## ZrHfPb2O6 (P4mm): finding the biaxial strain in the (001) plane that gives the wanted density

We calculate the density of ZrHfPb2O6 (P4mm) with PBE in VASP at several values of the biaxial strain in the (001) plane, and stop when it reaches 8.82 g/cm³ within 0.01 g/cm³. At present the workflow accepts just the settings -0.5, 0, +0.5 and +1 %.

At 0 %, the first calculation yields 8.79 g/cm³.

The last run leaves the value too low. It is known that stretching a crystal usually lowers its density. Accordingly, the next run takes −0.5 %, giving 8.83 g/cm³.

This falls within the tolerance, which completes the search in two runs.

If we interpolate between the runs, exactly 8.82 g/cm³ falls at about −0.375 %.